# Matching a target effective hole mass within crystals that contain selenium

Task: among 9 crystals that contain selenium, find one with an effective hole mass of 0.396 mₑ, within 0.010 mₑ. Method: PW91. Program: VASP. One candidate per run. Known values of minimum direct gap from earlier calculations are given in the table for each candidate.

```
candidate	structure	minimum direct gap (eV)
Li2Se	antifluorite	3.368
Zn6Te2Se3S	P3m1	0.331
ZnSe	zinc blende	1.143
Mg2Zn4Se5S	P3m1	1.470
Cd2SnPb2Se5	R3m	0.453
Li2TaNbSe6	R3	0.471
CdSe	zinc blende	0.476
Zn3TeSeS	P3m1	0.332
PbSe	rock salt	0.395
```

For crystals that contain selenium, earlier results link minimum direct gap and effective hole mass. A larger minimum direct gap mostly comes with a larger effective hole mass. The choice below follows this.

Start with CdSe. The run gives 0.137 mₑ. This is too low. The next choice is Mg2Zn4Se5S, whose minimum direct gap is larger, at 1.470 eV. It gives 0.393 mₑ. This crystal meets the target. The search is complete.